This problem asks for the biaxial strain in the (100) plane that brings the strain normal to the plane of K3TaNb2O9 (Cm) to -0.77 %, within 0.10 %. Each run is a MACE-MPA-0 calculation in MACE 0.3.16. Only the settings -2, -1, +1 and +2 % are available for the runs.

At -1 %, the first calculation yields 0.71 %. With the value too high, the choice of the next setting follows from physics: a crystal that is stretched in a plane usually gets thinner across it. The run at +2 % gives -1.29 %. Taking the last two runs and assuming a straight line, the target is expected near +1.2 %. The nearest possible setting is +1 %, and it gives -0.73 %. This lies within the tolerance of the target value, and no further runs are needed.